Among 14 crystals that contain oxygen, the aim is to find a crystal with a Young's modulus of 127.72 GPa, within 6.00 GPa. The calculations use SevenNet-l3i5 in SevenNet and treat one candidate at a time. The table below collects the formation energy of the candidates, as found in earlier calculations.

\begin{tabular}{lr}
\hline
candidate & formation energy (eV/atom) \\
\hline
La3InO (Pm-3m) & -1.4553 \\
NaLaHf2O6 (P4/mmm) & -3.2567 \\
TiSiO4 (P6\_3mc) & -2.9056 \\
Sc2Ti2O7 (Fd-3m) & -3.1756 \\
Cs2TaNbO6 (Pmm2) & -2.4817 \\
SrGa2Ge2O8 (P-3) & -2.0016 \\
BaSrZr2O6 (Pmn2\_1) & -3.2268 \\
La3AlO6 (Amm2) & -3.2611 \\
CaIrS2O (Cmcm) & -0.9979 \\
LaYAl2O6 (P4/mmm) & -3.2472 \\
CaHf4Zn2SnO12 (Immm) & -2.7516 \\
Mg2SiGeO6 (Cc) & -2.4585 \\
Mg2ZnSnO4 (Cmmm) & -1.7022 \\
Mg2ZnCdO4 (R3m) & -1.9005 \\
\hline
\end{tabular}

Since earlier results for crystals that contain oxygen show that those with a higher formation energy mostly have a lower Young's modulus, the formation energy of each candidate offered a guide to where its Young's modulus would lie. The first result is that of La3InO: 48.53 GPa. This is too low, so a crystal with a lower formation energy is next: Mg2SiGeO6, whose formation energy is -2.4585 eV/atom. It gives 131.72 GPa. With this, the search has found the crystal it was looking for after two runs.